**Setting the biaxial strain in the (0001) plane to match a wanted band gap for GaInP2 (R3m)**

The question here is at which biaxial strain in the (0001) plane the band gap of GaInP2 (R3m) reaches 1.17 eV, within 0.01 eV. We answer it with HSE06@PBE calculations in GPAW. We started from structures that had been relaxed with PBE. The settings available for a run are -0.75, 0, +0.75 and +1.5 %, and nothing in between.

Running at 0 % first, we obtain 1.24 eV.

This is too high. To find out which way the value moves, we make a second run at +0.75 % and get 1.17 eV.

That is close enough to 1.17 eV, and the search ends after two runs.